Picking out a crystal of wanted density from crystals that contain nitrogen

Which of 10 crystals that contain nitrogen has a density of 9.138 g/cm³, within 0.300 g/cm³? We calculate the density one candidate at a time with PBEsol in VASP 6.6.1.

Known values of mean atomic mass for all candidates:

| candidate | structure | mean atomic mass (u) |
|---|---|---|
| Li2SeC2SN2 | Pm | 22 |
| Zr3Si3N8 | P-6 | 34 |
| Sc3Ga2N5 | I4/mmm | 34 |
| TiZnIn2N4 | P-6m2 | 50 |
| HfNb5N6 | R32 | 61 |
| MgReN2 | P6_3/mmc | 60 |
| Mg2MoBrN2 | P-6m2 | 42 |
| K2SrNiN6O12 | Fm-3 | 23 |
| AlGa3P2N2 | P3m1 | 41 |
| CrMo7N8 | P3m1 | 52 |

Among crystals that contain nitrogen, a higher mean atomic mass has mostly gone with a higher density in earlier results, and the search uses this as a guide.

First up is HfNb5N6: 9.527 g/cm³.

With the result too high, we turn to MgReN2, which has a lower mean atomic mass (60 u). Result: 10.189 g/cm³.

This run on MgReN2 went the wrong way, showing that mean atomic mass is not the only factor. We continue the search. With the result too high, we turn to TiZnIn2N4, which has a lower mean atomic mass (50 u). Result: 6.299 g/cm³.

Too low. Moving to a higher mean atomic mass, we try CrMo7N8 (52 u) and get 9.006 g/cm³.

After four runs, CrMo7N8 gives 9.006 g/cm³, which meets the target of 9.138 g/cm³.